A crystal with a volume per atom of 17.096 Å³, within a tolerance of 0.500 Å³, is sought among 10 crystals of space group Pm-3m. Calculations are performed one crystal at a time, with LDA in ABINIT 10.8.3.

The mean atomic mass is known for all candidates, as shown in the table.

```
candidate	mean atomic mass (u)
Sb	121.8
Hf3PbB	150.7
Mg3PN	23.6
BaSr3O4	58.0
Sr4TeO3	65.8
Ba4SO3	78.7
Mg3AsN	32.4
Sr3BiN	97.2
Mg3SbN	41.7
Ti3PbB	72.3
```

The choice of candidates is guided by earlier results for crystals of space group Pm-3m, in which a higher mean atomic mass mostly goes with a larger volume per atom.

Starting with Mg3SbN, a value of 15.811 Å³ was obtained.

Being below the target, the result points to a higher mean atomic mass. For BaSr3O4 (mean atomic mass 58.0 u), the calculation gave 17.348 Å³.

With this result inside the tolerance, the search among the crystals was concluded after two runs.